This search looked for the biaxial strain in the (0001) plane that brought the volume per atom of Co3RuSi3Ge (R3) to 11.16 Å³, with a tolerance of 0.02 Å³, using PBEsol in VASP 6.6.1. Only the settings -3, -2, -1 and 0 % were available for the runs.

At 0 %, the first run gave 11.55 Å³. Because stretching a crystal usually gives it more volume, a result that was too high indicated which side to search next. The workflow ran -2 % and obtained 11.29 Å³.

A straight line through the last two runs reached the target at about -3.0 %. The nearest setting available was -3 %, which gave 11.16 Å³. The tolerance was met at this point, and the search ended.

The runs are tabulated below in the order in which they were performed.

```
strain (%)  volume per atom (Å³)
0                          11.55
-2                         11.29
-3                         11.16
```